Here is how I searched 16 crystals of four elements for a band gap of 1.6 eV, within 0.2 eV. The runs used HSE06@PBE in GPAW 26.7.0, one candidate at a time. I didn't relax the structures with the method used here. They had been relaxed with PBEsol beforehand.

Here are the candidates with their known mean atomic masses:

```
candidate    structure  mean atomic mass (u)
SiGeSn2O8        P-4m2                    39
KNaTeO3             P3                    40
In2Cd3GeO8          Cm                    55
AlGa3SbP3         Pmm2                    56
AlGaIn2Sb4        Pmm2                   102
Sr6SiGeO2         Imm2                    66
Cs2Ge2I3Cl3      P-4m2                    90
Ba3SrTa2O9       P-3m1                    67
NbPb2BiO6         Pmm2                    81
CsKSn2Br6       P4/mmm                    89
NaLaMg4Sb4        P2/m                    75
Ba2H3NO6         P-62m                    32
MgZnHg3Te5          Cm                   133
Cd3Br2Cl2F2       Fmmm                    67
Al2GaInN4         Pmm2                    37
Ga6SbAsP4           Pm                    62
```

Earlier results for crystals of four elements show that those with a higher mean atomic mass mostly have a smaller band gap. I used that to pick the next candidate. The first candidate was CsKSn2Br6. Its band gap came out at 0.9 eV. That is too low, so I picked a crystal with a lower mean atomic mass: NaLaMg4Sb4, at 75 u. It gave 0.9 eV. The value was too low, so the next candidate needed a lower mean atomic mass. Ga6SbAsP4 has 62 u. Its result was 1.2 eV. A straight line through the last two results puts the target at a mean atomic mass of about 45 u. Of those left, KNaTeO3 comes nearest, at 40 u. It gave 4.7 eV. A linear estimate from the last two results points to a mean atomic mass near 59 u. The closest remaining candidate is AlGa3SbP3 (56 u). The result was 1.2 eV. The last two results, on a straight line, call for a mean atomic mass near 54 u. Among the remaining crystals, In2Cd3GeO8 is closest with 55 u. Its result was 1.7 eV. That matches 1.6 eV within the tolerance. This is the one. It took six runs.